### A worked search: the surface energy of films that contain indium

Which of 13 films that contain indium had a surface energy of 0.52 J/m², within 0.04 J/m²? To find out, we calculated the surface energy of one candidate at a time, using r2SCAN in the unnamed code.

The mean nearest-neighbour distance of each candidate was already known from earlier calculations. We listed these values in the table below.

| candidate | crystal structure | film | mean nearest-neighbour distance (Å) |
|---|---|---|---|
| YScInN3(100) | Imm2 | 8.4 Å | 2.21 |
| InMo3Te3(0001) | P6_3/m | 6.9 Å | 2.77 |
| Ga2In2Te5S(010) | Cm | 4.2 Å | 2.56 |
| In2O3(0001) | R-3c | 7.3 Å | 2.06 |
| LaInO(100) | P4/nmm | 8.1 Å | 2.54 |
| MgIn3(100) | I4/mmm | 6.9 Å | 3.18 |
| Al2In2CoAu(11-20) | R-3m | 8.4 Å | 2.48 |
| Y2ScInN4(100) | I-4m2 | 7.2 Å | 2.29 |
| Ga2InAs3(100) | I-4m2 | 10.4 Å | 2.48 |
| In4CdSb4S(11-20) | R3m | 4.5 Å | 2.69 |
| In3AsP2(010) | Imm2 | 12.6 Å | 2.55 |
| In2Ge2O7(110) | C2/m | 5.2 Å | 1.82 |
| In2BAs3(100) | Imm2 | 3.9 Å | 2.21 |

Among films that contain indium, a larger mean nearest-neighbour distance had mostly gone together with a lower surface energy in earlier results. This pattern helped us decide which candidate to try. The first candidate was Al2In2CoAu(11-20), and its surface energy came out as 1.12 J/m². This was too high, so next we chose a crystal with a larger mean nearest-neighbour distance: InMo3Te3(0001), whose mean nearest-neighbour distance is 2.77 Å. It gave 0.81 J/m². A straight line through the last two results put the target at a mean nearest-neighbour distance of about 3.04 Å. Of the candidates left, MgIn3(100) came nearest (3.18 Å), and it gave 0.52 J/m². The value lay within the tolerance, so this crystal was the one, and the search was complete after three runs.